This entry records a search among 14 crystals that contain tantalum for a density of states near the Fermi level of 0.36 states/eV per atom, within 0.04 states/eV per atom. I run PBE in GPAW for one candidate at a time.

The mean atomic mass is already known for every candidate and is listed below.

| candidate | structure | mean atomic mass (u) |
|---|---|---|
| TaNb3P4 | Cmmm | 72.9 |
| K2TaNbS6 | P4/mmm | 54.4 |
| HfTaC2 | P4/nmm | 95.9 |
| TiTaGe2 | P4mm | 93.5 |
| HfTaO4 | P-4m2 | 70.6 |
| MgTa3 | Pm-3n | 141.8 |
| TaVN2 | P-3m1 | 65.0 |
| TaNbGe2 | P4/mmm | 104.8 |
| ZrTaC | P3m1 | 94.7 |
| TaSiC2 | R3m | 58.3 |
| TiTaC2 | P-6m2 | 63.2 |
| TaMo3 | Cmmm | 117.2 |
| LaCeTa2S2 | P4mm | 117.5 |
| Ta3Si5Ge | Cm | 84.0 |

I rely on a trend seen in earlier results for crystals that contain tantalum: those with a higher mean atomic mass mostly have a higher density of states near the Fermi level.

1. Starting with TaNb3P4, I obtain a density of states near the Fermi level of 0.74 states/eV per atom.
2. The result is too high. Next is K2TaNbS6, whose mean atomic mass is lower at 54.4 u, and it gives 0.34 states/eV per atom.

The result is close enough to 0.36 states/eV per atom, which makes this the crystal I was after.